Target: a density of 6.560 g/cm³ for SiPb2Se4 (P2_1/c), within 0.010 g/cm³. The setting varied is biaxial strain in the (001) plane, and the density is calculated with PBEsol using VASP. Runs are available only at -1.5, -0.75, 0, +0.75 and +1.5 %.

First, at +0.75 %: 6.403 g/cm³.

At this stage the value is too low. Given that stretching a crystal usually lowers its density, -0.75 % is the setting to try. It returns 6.505 g/cm³.

A straight line through the last two runs reaches the target at about -1.56 %. The nearest available setting is -1.5 %, which gives 6.557 g/cm³.

Since this is within tolerance, the search ends after three runs.

Run log, in chronological order:

| strain (%) | density (g/cm³) |
|---|---|
| 0.75 | 6.403 |
| -0.75 | 6.505 |
| -1.5 | 6.557 |